Which of 14 crystals that contain lutetium has an effective hole mass of 1.26 mₑ, within 0.08 mₑ? We calculated the effective hole mass with r2SCAN in VASP 6.6.1, one candidate at a time. For each candidate, the band gap is already available from earlier calculations and is given in the table below.

| candidate | structure | band gap (eV) |
|---|---|---|
| LuAl3O6 | R3 | 5.9 |
| LaLuO3 | Pnma | 4.7 |
| LuVS4 | I4_1/amd | 0.8 |
| LuYTa2O8 | P2 | 4.5 |
| LaLuSe3 | Pnma | 2.2 |
| LuYO3 | cubic perovskite | 1.2 |
| Lu2VAsS8 | I-4m2 | 1.0 |
| LuYNi2Sb2 | P-4m2 | 0.3 |
| LuSiO | R-3m | 0.9 |
| CsLuBr2Cl2 | R3m | 4.8 |
| LaLuO3 | R-3c | 4.4 |
| LuYAl2O6 | P2_1/c | 3.6 |
| LuGe3H3O6 | R3m | 2.4 |
| LuInO3 | R-3c | 1.9 |

Among crystals that contain lutetium, a larger band gap has mostly been found together with a larger effective hole mass in earlier results, and the selection of candidates was guided accordingly.

The first candidate, LuVS4, gives an effective hole mass of 1.14 mₑ.

To raise the result, we selected a crystal with a larger band gap: Lu2VAsS8, at 1.0 eV. Its calculation yields 1.21 mₑ.

This crystal thus satisfies the target of 1.26 mₑ within the tolerance and is the one sought.